## Screening crystals that contain chromium by density

I searched 12 crystals that contain chromium for a density of 4.427 g/cm³, allowing 0.200 g/cm³. The calculations were made with PBEsol in Quantum ESPRESSO, one candidate after another.

Below is the mean atomic mass of every candidate, which did not need to be calculated:

```
candidate	mean atomic mass (u)
MgCr2O4 (I4_1/amd)	27
TiCrSiC (R3m)	35
Cr3GaP (Pm-3m)	51
Hf2CrCN2 (I4/mmm)	75
CaCrSe4 (I4_1/amd)	68
Cr4FeNiS8 (F-43m)	41
Zr3Ta2CrC6 (P3m1)	63
V3Cr (Fm-3m)	51
V8Cr (I4/mmm)	51
NbCr2 (cubic Laves)	66
CrPtTe2 (P-3m1)	126
LiCrF3 (P2_13)	23
```

To choose the next candidate, I relied on earlier results for crystals that contain chromium: those with a higher mean atomic mass mostly show a higher density.

The first candidate was V3Cr, for which the density came out as 6.860 g/cm³.

The result being too high, the next candidate was MgCr2O4, which has a lower mean atomic mass (27 u). It gave 4.481 g/cm³.

That result identifies the crystal I was looking for, and no further candidates were examined.